This section searches 11 crystals that contain indium for a band gap of 1.285 eV within 0.050 eV. Each candidate is calculated in turn with LDA in FLEUR MaX-R8.1. We use crystal structures that were relaxed beforehand with PBEsol. The mean atomic mass of each candidate is already known and appears in the following table.

| candidate | mean atomic mass (u) |
|---|---|
| InPd (CsCl type) | 110.62 |
| In2Ag (I4/mcm) | 112.50 |
| In2AgAu11Sn2 (I4/mmm) | 171.35 |
| InNi3N (Pm-3m) | 60.98 |
| ScInN2 (R3m) | 46.95 |
| Al2InN3 (I-4m2) | 35.13 |
| AlInP2 (R3m) | 50.94 |
| Al2InSb3 (Imm2) | 89.01 |
| GaInAsP (R3m) | 72.61 |
| Al2In2SbP3 (Amm2) | 62.29 |
| AlGa2InP4 (I-42m) | 50.64 |

For crystals that contain indium, earlier results link a higher mean atomic mass to a mostly smaller band gap, and the search relies on this link.

For the first candidate, InNi3N, the calculation yields 0.000 eV.

The value falls short of the target, so we move to ScInN2, whose mean atomic mass of 46.95 u is lower. It gives 1.299 eV.

This crystal meets the target of 1.285 eV, and the search stops.